Calculations in VASP 6.6.1 with OFR2 are used here. They should find the strain along [001] under uniaxial stress at which Rh (fcc) reaches a volume per atom of 13.42 Å³, within 0.01 Å³. For this search, the available settings are -3, -2, -1 and 0 %. Values in between cannot be calculated.

At 0 %, the first run gives 13.56 Å³. Our value is too high. Because stretching a crystal usually gives it more volume, the search moves toward −2 %. That run gives 13.46 Å³. A straight line through the last two runs reaches the target near −2.8 %. The closest available setting is −3 %. It gives 13.42 Å³. It meets the tolerance. In total the search took three runs.

For reference, every run is listed below in sequence.

<table>
<tr><th>strain (%)</th><th>volume per atom (Å³)</th></tr>
<tr><td>0</td><td>13.56</td></tr>
<tr><td>−2</td><td>13.46</td></tr>
<tr><td>−3</td><td>13.42</td></tr>
</table>